### Finding a crystal with a set volume per atom among crystals of four elements

This search runs through 14 crystals of four elements one by one. It stops at a volume per atom of 12.34 Å³, within 0.70 Å³. All calculations use r2SCAN+D3(BJ) in the unnamed code. The table below gives the known mean atomic mass of each candidate.

| candidate | structure | mean atomic mass (u) |
|---|---|---|
| Hf3Te2Se2S2 | C2 | 112.5 |
| Pt2Te2SeS | P3m1 | 126.1 |
| TeH5C5N3 | P-1 | 16.8 |
| Ge3SnSe2S6 | P1 | 57.2 |
| TiSnSe2S2 | P3m1 | 64.8 |
| In4Te2SeS | P3m1 | 103.2 |
| Ca2LuTaO6 | P4/mmm | 53.2 |
| ScZrTaO6 | P4_2nm | 45.9 |
| In8TeSe6S | Cm | 97.0 |
| Zn5CdTe5O | P3m1 | 91.1 |
| AlGaIn4P6 | Cm | 61.8 |
| CaCuSn2O4 | P4mm | 50.6 |
| VW3Se2S6 | P3m1 | 79.4 |
| ZrHfTe2Se2 | P2/m | 113.8 |

Earlier results cover crystals of four elements. In these, the volume per atom is mostly larger where the mean atomic mass is higher. The search uses this as a guide. The search starts with Ca2LuTaO6. The result is 13.64 Å³. Too high. ScZrTaO6, with a lower mean atomic mass of 45.9 u, comes next. It yields 12.10 Å³. The result matches 12.34 Å³. This crystal is the answer.